## Determination of the biaxial strain in the (0001) plane yielding a specified strain normal to the plane for Hf2Ti3C2N3 (R3m)

The question is at which biaxial strain in the (0001) plane the strain normal to the plane of Hf2Ti3C2N3 (R3m) comes to -1.451 %, within 0.200 %. It was answered by calculations with PET-OMat-S using UPET 0.3.1. Results can be obtained at -2.4, -1.2, +1.2 and +2.4 %, and at no other settings.

At -2.4 %, the first calculation yielded 1.566 %. The result up to this point was too high. This, together with the fact that a crystal that is stretched in a plane usually gets thinner across it, led to -1.2 % being calculated next, and 0.760 % was obtained. According to a straight line through the two latest results, the target lies at about +2.1 %. At +2.4 %, the nearest possible setting, -1.456 % was obtained. The target of -1.451 % was thus met within the tolerance, and no further runs were made.

The calculations described above are collected in the table that follows, in the order in which they were made.

| strain (%) | normal strain (%) |
|---|---|
| -2.4 | 1.566 |
| -1.2 | 0.760 |
| 2.4 | -1.456 |